Among 12 crystals that contain gallium, we look for one with a density of 5.33 g/cm³, to within 0.07 g/cm³. Each candidate is calculated in turn, with PBE in SIESTA. For each candidate we already know the mean atomic mass, shown in the table below.

```
candidate    structure  mean atomic mass (u)
Y2Sc3Ga2N7        Imm2                  39.3
Al2Ga2SiO8          Cm                  26.9
Li2AlGaO4         C2/m                  21.8
ScAlGa2O6           R3                  30.7
AlGa4As4N          R3m                  62.0
Al2GaTlSb4       P-4m2                 101.9
Y2Ga3N5         I4/mmm                  45.7
AlGa2AsN4        P-4m2                  37.2
AlGaSbN           Pmm2                  58.1
GaIn4Sb2As3        R3m                  99.7
GaAuS2            C2/m                  82.7
GaSi             I-4m2                  48.9
```

Among crystals that contain gallium, a higher mean atomic mass mostly goes with a higher density, according to earlier results. That helps us pick the next candidate.

The first candidate is ScAlGa2O6, and its density comes out as 4.98 g/cm³. Below the target, so we choose Y2Sc3Ga2N7, whose mean atomic mass of 39.3 u is higher, and obtain 5.38 g/cm³. That is within the tolerance, so the search is over.